# Searching crystals of space group Cmmm for a wanted degree of spin polarisation near the Fermi level

Among 9 crystals of space group Cmmm, which one has a degree of spin polarisation near the Fermi level close to 76.32 %? We accept anything within 2.00 %. Each run is an RPBE calculation in SIESTA. From earlier calculations, we already know the volume per atom of each candidate. Here they are.

| candidate | volume per atom (Å³) |
|---|---|
| TiVO4 | 10.59 |
| Co3Ir | 12.30 |
| NbCrO4 | 11.22 |
| Co3Rh | 12.25 |
| TaCrO4 | 11.25 |
| VMnO4 | 10.02 |
| TiTaO4 | 11.65 |
| VCrO4 | 9.99 |
| Co3Ru | 12.12 |

Among crystals of space group Cmmm, earlier results link the two properties. A larger volume per atom mostly comes with a lower degree of spin polarisation near the Fermi level. That guides the next choice. We calculate TiVO4 first and get 100.00 %. Above target. We go to TiTaO4, with its larger volume per atom of 11.65 Å³, and get 69.64 %. Draw a straight line through the last two results. It puts the target at a volume per atom of about 11.42 Å³. Of the crystals left, TaCrO4 comes nearest, at 11.25 Å³. It gives 99.99 %. Here is where the search ends. The results so far, together with the rule we searched by, put the wanted crystal at a volume per atom between 11.25 Å³ and 11.65 Å³. None of the untried candidates falls in that window. The closest we got was TiTaO4, at 69.64 %. That took three runs in total.